Among 9 crystals that contain bismuth, one with an entropy at 298 K of 45.11 J/(K·mol of atoms) to within 0.20 J/(K·mol of atoms) is sought. Each candidate in turn is calculated with PBEsol in VASP.

For each candidate the mean nearest-neighbour distance is already known from earlier work of this kind and appears in the table that follows.

| candidate | mean nearest-neighbour distance (Å) |
|---|---|
| MgPdBi (half-Heusler) | 2.78 |
| YPtBi (half-Heusler) | 2.88 |
| Li3Bi (Fm-3m) | 2.88 |
| Mg6BiSb3 (Cm) | 2.88 |
| Y2BiAs (P4/mmm) | 3.00 |
| CoBi (NiAs type) | 2.64 |
| LiCdBi (half-Heusler) | 2.94 |
| CsBiSe2 (R-3m) | 3.11 |
| Mg3Bi2 (P-3m1) | 2.96 |

For crystals that contain bismuth, previous results indicate that the entropy at 298 K is mostly higher where the mean nearest-neighbour distance is larger. The search uses this to select candidates.

The search starts with Li3Bi, which gives 29.95 J/(K·mol of atoms).

The value falls short of the target, so the search moves to a larger mean nearest-neighbour distance, taking CsBiSe2 (3.11 Å). Its result is 48.91 J/(K·mol of atoms).

A linear estimate from the last two results places the target near a mean nearest-neighbour distance of 3.06 Å. The closest remaining candidate is Y2BiAs, at 3.00 Å, which yields 39.74 J/(K·mol of atoms).

After three runs, the search closes without a crystal of the required kind. The rule applied throughout, together with the values obtained, points to a mean nearest-neighbour distance between 3.00 Å and 3.11 Å, yet no remaining candidate lies in that range. Of the computed crystals, CsBiSe2 comes nearest, with 48.91 J/(K·mol of atoms).